The task was to determine at which strain along [001] under uniaxial stress Ba2SrTi3O9 (P4/mmm) has a volume per atom of 12.458 Å³ to within 0.006 Å³. I answered it with r2SCAN runs in the unnamed plane-wave code. I can only run calculations at the following settings: -1, -0.5, 0, +0.5 and +1 %.

I began with a run at 0 %, which gave 12.471 Å³. So far the result is too high. It is known that stretching a crystal usually gives it more volume. On that basis I continued with -1 %, which gave 12.410 Å³. The target lies between the results at -1 % and 0 %, so I ran -0.5 % next. It gave 12.440 Å³. This search stops without a setting that meets the tolerance. The target of 12.458 Å³ falls between the results of the adjacent settings -0.5 % and 0 %, and neither is close enough. The best available is 0 %, which gave 12.471 Å³. A linear estimate between them places the target at about -0.21 %.